Which of 14 crystals of space group I-42d has a lattice parameter a of 6.140 Å, within 0.030 Å? The lattice parameter a is calculated for one candidate at a time, with SevenNet-l3i5+D3(BJ) in SevenNet. The following table gives the known mean atomic mass of each candidate.

| candidate | mean atomic mass (u) |
|---|---|
| CdSnAs2 | 95 |
| GaCuSe2 | 73 |
| AlInP2 | 51 |
| AlCuSe2 | 62 |
| CuInS2 | 61 |
| AlAgTe2 | 98 |
| SnSe2 | 92 |
| CdGeAs2 | 84 |
| AlInAs2 | 73 |
| SnTe2 | 125 |
| InAlSb2 | 96 |
| AgInTe2 | 119 |
| SnO2 | 50 |
| GaAgSe2 | 84 |

Among crystals of space group I-42d, a higher mean atomic mass has mostly been found together with a larger lattice parameter a in earlier results, and the selection was guided accordingly.

For the first candidate, CdGeAs2, a value of 5.986 Å is found. The last value lies below the target. Moving to a higher mean atomic mass, CdSnAs2 (95 u) is calculated, and 6.133 Å is obtained. The target 6.140 Å is thereby met, so this crystal was taken as the one looked for.